This search looked for the biaxial strain in the (0001) plane that brought the volume per atom of ScGe2SbTe5 (P3m1) to 29.5 Å³, within 0.1 Å³, using rev-vdW-DF2 calculations in VASP 6.6.1. The settings open to the runs were limited to -2, -1, 0, +1 and +2 %.

The first calculation was done at -2 % and gave 28.5 Å³. The value so far was too low. Since stretching a crystal usually gives it more volume, the next run used 0 %, which gave 29.2 Å³. The straight line through the two latest points met the target at about +0.9 %. At +1 %, the nearest available setting, the result was 29.5 Å³. Since this lay within the tolerance, the search was complete.